### Looking through crystals that contain caesium for the band gap we are after

Here is the question. Which of these 13 crystals that contain caesium has a band gap of 9.40 eV, within 0.30 eV? We calculate the band gap one candidate at a time, with HSE06 in VASP. The structures were relaxed beforehand. That was done with PBEsol. Before any run, we have the mean atomic mass of each candidate. It is listed below.

```
candidate           structure  mean atomic mass (u)
CsNaICl                P4/mmm                  79.6
Cs2ScAgCl6              P-3m1                  63.1
Cs2NaScBr6              Fm-3m                  81.3
Cs2AgBiBr6             P4/mmm                 106.2
CsKSiF6                 F-43m                  34.9
Cs2MnF4                I4/mmm                  56.7
Cs2ClF                 P4/mmm                  80.1
CsRbSnI4Br2             I-4m2                 111.6
Cs2NaScCl6              Fm-3m                  54.6
CsSrF3       cubic perovskite                  55.5
Cs2MnH5F                 I4mm                  38.3
Cs2LiGaCl6               R-3m                  55.5
Cs4SnTe4                P-43m                 129.0
```

Earlier results give us a hint for crystals that contain caesium. Those with a higher mean atomic mass mostly have a smaller band gap. We let this guide the choice.

The first candidate is Cs2MnF4. Its band gap comes out at 5.25 eV. The value is below the target. Next comes a crystal with a lower mean atomic mass: CsKSiF6, at 34.9 u. Its result is 9.39 eV. So CsKSiF6 is the answer. Its value of 9.39 eV lies within the tolerance.